This search runs through 10 crystals that contain gallium one by one. It stops at a formation energy of -1.40 eV/atom, within 0.05 eV/atom. All calculations use WC in SIESTA. Earlier calculations give the volume per atom of each candidate:

```
candidate,volume per atom (Å³)
Ga2TeS (P4/mmm),21.78
Ga2In2SbAsP2 (Cm),26.03
Ga2S3 (Cc),21.24
Y3GaN4 (R-3m),13.18
ZnGa6SiN8 (Pm),11.25
AlGaO3 (C2/m),10.20
GaCuSeO (R3m),16.37
RbGaTe2 (P6_3/mmc),32.15
Ga5InAs3P3 (P3m1),22.63
GaAg3O3 (R32),14.41
```

Earlier results cover crystals that contain gallium. In these, the formation energy is mostly higher where the volume per atom is larger. The search uses this as a guide.

1. Ga2In2SbAsP2 is calculated first. It gives -0.16 eV/atom.
2. Too high. Y3GaN4, with a smaller volume per atom of 13.18 Å³, comes next. It yields -1.60 eV/atom.
3. A straight line through the last two results points to a volume per atom of roughly 14.96 Å³. Among those left, GaAg3O3 is nearest with 14.41 Å³. Its result is -0.49 eV/atom.

The target of -1.40 eV/atom was not reached. The results point to a volume per atom between 13.18 Å³ and 14.41 Å³ for the wanted crystal. This follows from the rule that guided the search. No untried candidate has a volume per atom in that window. The best result was -1.60 eV/atom, for Y3GaN4.